Which of these 10 crystals with the zinc-blende structure has a shear modulus of 59.59 GPa, within 2.00 GPa? We calculate the shear modulus one candidate at a time with r2SCAN+D4 in VASP 6.6.1. The table shows the mean nearest-neighbour distance of every candidate, taken from earlier calculations.

| candidate | mean nearest-neighbour distance (Å) |
|---|---|
| MgS | 2.4399 |
| MgO | 1.9691 |
| CdSe | 2.6480 |
| GaBi | 2.7388 |
| GaP | 2.3518 |
| BeO | 1.6416 |
| ZnTe | 2.6356 |
| BeS | 2.1029 |
| GaSb | 2.6449 |
| InP | 2.5482 |

Among crystals with the zinc-blende structure, a larger mean nearest-neighbour distance has mostly gone with a lower shear modulus in earlier results. That guides which candidate we try.

1. The first candidate is BeS, and its shear modulus comes out as 70.06 GPa.
2. Too high. We move to a larger mean nearest-neighbour distance and take GaP, with 2.3518 Å, which gives 58.75 GPa.

So this crystal is the one we were looking for.